## Reaching a set effective hole mass in H5C9Cl (P-1) by changing the pressure

Target: an effective hole mass of 2.339 mₑ for H5C9Cl (P-1), with a tolerance of 0.080 mₑ. We vary the pressure and calculate each case with LDA in GPAW 26.7.0. Before these calculations, the structures had been relaxed with r2SCAN+D3(BJ). The settings we can actually compute are 0, 2, 4 and 6 GPa, and no others.

Starting from 0 GPa, we obtain 3.301 mₑ.

The first run used an end of the available range and gave a value above the target. Only settings on one side remain, so 2 GPa is run next. It gives 2.318 mₑ.

That is inside the tolerance. No further runs are needed.

For exactly 2.339 mₑ, interpolation gives a setting of about 1.96 GPa.